Finding the strain along [0001] under uniaxial stress at which ZnS (wurtzite) reaches a chosen mean nearest-neighbour distance

The aim here is to find the strain along [0001] under uniaxial stress at which the mean nearest-neighbour distance of ZnS (wurtzite) reaches 2.3612 Å, within 0.0004 Å. This is done with calculations using PET-OMat-S in UPET 0.3.1. Calculations can only be carried out at the following settings: -1, -0.5, 0, +0.5 and +1 %.

A first run is made at 0 %, and it gives 2.3589 Å. Because stretching a crystal usually moves its atoms apart, and the value at this point is too low, it makes sense to move to +1 %. This run gave 2.3610 Å. The result is within the tolerance, so the search is complete after two runs.